**Finding the thickness of a film with (001) faces at which NiSi (Pnma) reaches a target mean nearest-neighbour distance**

Target: a mean nearest-neighbour distance of 2.2842 Å (tolerance 0.0004 Å) for NiSi (Pnma), to be reached by adjusting the thickness of a film with (001) faces. Method PBE, code unnamed. Runs are possible at 5.6, 8.4, 11.2 and 14 Å only.

Run 1, at 5.6 Å: 2.2572 Å. Too low at the extreme setting, so the next run moves inward. At 11.2 Å the result is 2.2839 Å. This is within the tolerance, and the search ends after two runs.